### Choosing the pressure that gives Sr2ZnN2 (I4/mmm) its target lattice parameter c

The lattice parameter c of Sr2ZnN2 (I4/mmm) is to be brought to 12.47 Å, within 0.04 Å, by choosing the pressure. Each run is a PET-OMat-S calculation in UPET 0.3.1. The available settings are 0, 5, 10 and 20 GPa. Runs cannot be performed anywhere else.

A first calculation at 0 GPa yields 12.84 Å.

At present the value is too high. It is known that pressure usually shortens the lattice parameters, so the search moves to 5 GPa. This gives 12.64 Å.

Linearly, the target would lie at about 9.3 GPa. The closest setting available is 10 GPa. It gives 12.48 Å.

The result agrees with the target of 12.47 Å within the tolerance, so no further runs are needed.